## A crystal with the wanted formation energy among crystals of three elements

Goal: find which of 13 crystals of three elements has a formation energy of -3.10 eV/atom, within 0.10 eV/atom. We calculate the formation energy one candidate at a time with PBEsol in GPAW. Below, the table gives each candidate with its mean nearest-neighbour distance from earlier calculations.

| candidate | mean nearest-neighbour distance (Å) |
|---|---|
| InNi4Ge (P-6m2) | 2.4067 |
| HfTi3O8 (Pm) | 1.8573 |
| LiScSe2 (P-6m2) | 2.6218 |
| Hf3VO8 (P-4m2) | 2.0354 |
| GeSeS (Pc) | 2.2850 |
| In4Bi3P (I4mm) | 2.8654 |
| TiTaSi2 (Cmmm) | 2.5626 |
| InAgSn2 (P-6m2) | 2.8786 |
| CaBe2Sb2 (P-3m1) | 2.6147 |
| Al3NiCu2 (P-3m1) | 2.5067 |
| YIn2N3 (P-3m1) | 2.3530 |
| W2MoO9 (Cmmm) | 1.8976 |
| SiGe10Pb (P1) | 2.4989 |

For crystals of three elements, earlier results link a larger mean nearest-neighbour distance to a higher formation energy in most cases. That guides which candidate comes next.

The calculation for In4Bi3P, our first pick, gives 0.06 eV/atom. Since the value is too high, we try W2MoO9, which has a smaller mean nearest-neighbour distance (1.8976 Å). Result: -2.07 eV/atom. That is too high, so we move to a crystal with a smaller mean nearest-neighbour distance: HfTi3O8, at 1.8573 Å. It gives -3.11 eV/atom. That matches -3.10 eV/atom, and the search ends with this crystal after three runs.